For Cs2SnCl6 (Fm-3m), the share of Cl replaced by Br is sought at which the lattice parameter a equals 10.85 Å within a tolerance of 0.02 Å. The calculations use r2SCAN in GPAW. At settings other than 0, 66.7, 83.3 and 100 %, no runs could be done.

At 66.7 %, the first calculation yields 10.82 Å. This value is too low. Since a single run does not indicate in which direction to proceed, a second run is made at 100 %. It gives 10.98 Å. Between 66.7 % and 100 % the result passes the target. A run at the intermediate setting 83.3 % gives 10.90 Å. Of the two neighbouring settings 66.7 % and 83.3 %, whose results bracket the target of 10.85 Å, neither lies within the tolerance. The best available value is 10.82 Å, obtained at 66.7 %. A linear interpolation places the target at about 73 %.